Screening crystals that contain tantalum by elastic constant C13

Which of these 10 crystals that contain tantalum reaches an elastic constant C13 of 114.2 GPa, within 6.0 GPa? We find out by running CHGNet 0.3.0 in the chgnet package on one candidate after another. For reference, these are the mean nearest-neighbour distances of the candidates from earlier calculations.

| candidate | structure | mean nearest-neighbour distance (Å) |
|---|---|---|
| Li2TaNbO6 | R-3 | 2.008 |
| LiTaO3 | R3c | 1.964 |
| Ta3Mo | P4/mmm | 2.839 |
| Ba2TaFeO6 | P4/mmm | 2.169 |
| TaSbO5 | I4mm | 1.917 |
| TiTaO4 | R-3m | 2.101 |
| Li2TaSbO6 | R-3 | 2.003 |
| TaAu | P4/mmm | 2.917 |
| TaSi2 | P6_222 | 2.579 |
| TaN | WC type | 2.238 |

Among crystals that contain tantalum, a larger mean nearest-neighbour distance mostly goes with a higher elastic constant C13, according to earlier results. That helps us pick the next candidate. We begin with Ba2TaFeO6, which gives 77.6 GPa. Since the result is below the target, we pick TaSi2, with a larger mean nearest-neighbour distance of 2.579 Å. Result: 114.2 GPa. That matches 114.2 GPa within the tolerance, so this crystal is our answer.